Which of 11 cadmium-doped crystals has a substitution energy of 1.9 eV, within 0.2 eV? The substitution energy is calculated for one candidate at a time with r2SCAN in the unnamed code.

Earlier calculations give the following distances to the site's neighbours for the candidates.

```
candidate      crystal structure                                                               defect  mean distance to neighbours (Å)
Ti2InC                  P6_3/mmc                                           Cd-doped, cell of 32 atoms                            3.080
Li2O                        Pnma                                           Cd-doped, cell of 48 atoms                            2.347
Pd2Si                       Pnma                                           Cd-doped, cell of 24 atoms                            2.611
ScSbO4                       I-4                                           Cd-doped, cell of 48 atoms                            2.123
Sc3In2N5                    C2/m                                           Cd-doped, cell of 30 atoms                            2.375
ZnO                    rock salt                                           Cd-doped, cell of 32 atoms                            2.255
Mg2ZnO3                    P-3m1                                           Cd-doped, cell of 36 atoms                            2.216
Nb2GaC                  P6_3/mmc                                           Cd-doped, cell of 32 atoms                            3.024
Ag2HgSnTe2Se2               Fmm2                                           Cd-doped, cell of 32 atoms                            2.780
AlAgSe2               I2_12_12_1  Cd-doped, −1.5% biaxial strain in the (100) plane, cell of 32 atoms                            2.730
ScAl                        R-3m  Cd-doped, +4.5% biaxial strain in the (111) plane, cell of 32 atoms                            3.017
```

Earlier results for cadmium-doped crystals show that those with a larger distance to the site's neighbours mostly have a lower substitution energy, which guides the choice of candidates.

Cd-doped Ag2HgSnTe2Se2 is taken first and gives −0.8 eV.

Since the value is too low, Cd-doped Sc3In2N5 follows, with its smaller distance to the site's neighbours of 2.375 Å. The result is 1.8 eV.

This crystal meets the criterion, and the search concludes after two runs.